Using PBEsol in GPAW 26.7.0, we searched for the share of Te replaced by Se at which ZnCu2GeTe4 (I-4) has a lattice parameter c of 11.1026 Å, within 0.0400 Å. Only 0, 25, 50, 75 and 100 % are available as settings for the runs.

The run at 75 % gives 11.2796 Å. The value is too high, and one run does not show which way to go. A run at 50 % gives 11.4817 Å. A straight line through the last two runs points to about 97 %. The run at 100 %, the nearest setting, gives 11.0785 Å. This is within the tolerance, and the search ends.

The following table gives every run, in the order in which it was carried out.

```
share replaced (%)    c (Å)
75                  11.2796
50                  11.4817
100                 11.0785
```